Among 11 crystals of three elements, we search for one whose bulk modulus is 124.5 GPa within 7.0 GPa. The candidates are calculated one by one with PET-OMat-S, using UPET. For each candidate, the volume per atom from earlier calculations is listed here.

| candidate | structure | volume per atom (Å³) |
|---|---|---|
| Li4BrCl3 | R-3m | 17.982 |
| TiVC2 | P4/mmm | 9.551 |
| Cu3Ag3Sn2 | Pmm2 | 17.074 |
| Re2SiGe | P2_1 | 14.505 |
| TiTaC | R3m | 13.637 |
| FeSeS | P2_12_12 | 15.161 |
| Fe2Co3Cu3 | P-4m2 | 11.409 |
| CoCu2Ag | P2/m | 13.170 |
| AlGa2Sb3 | Imm2 | 30.093 |
| ZrAlC2 | R-3m | 11.510 |
| Ca3Y3Sn2 | Pmmm | 29.899 |

In crystals of three elements, as earlier results show, the bulk modulus mostly decreases as the volume per atom becomes larger. This served as our guide in the search.

We start with ZrAlC2, which gives 178.3 GPa.

Too high, so we move to a larger volume per atom. The candidate Cu3Ag3Sn2 has 17.074 Å³ and gives 85.3 GPa.

A straight-line estimate through the latest two results gives a volume per atom of about 14.729 Å³. Of the candidates not yet calculated, Re2SiGe lies nearest, at 14.505 Å³, and yields 214.9 GPa.

The next candidate is chosen with a straight line through the last two results, which meets the target at a volume per atom of about 16.297 Å³. This is closest to FeSeS (15.161 Å³), which gives 127.8 GPa.

That matches the target of 124.5 GPa, and the search stops after four runs.